**Hg2Pb3Te5 (C2/m): biaxial strain in the (100) plane required for a given density**

The biaxial strain in the (100) plane is sought at which the density of Hg2Pb3Te5 (C2/m) comes to 9.162 g/cm³, within 0.020 g/cm³. The density is calculated with PBEsol in Quantum ESPRESSO 7.5. The admissible settings are -2.4, -1.2, 0, +1.2 and +2.4 %, and no others.

First result, at 0 %, is 8.993 g/cm³. The value is too low. Given that stretching a crystal usually lowers its density, the appropriate next setting is -2.4 %. The run with -2.4 % gives 9.157 g/cm³. The target is 9.162 g/cm³, and this result is within the tolerance. Total: two runs.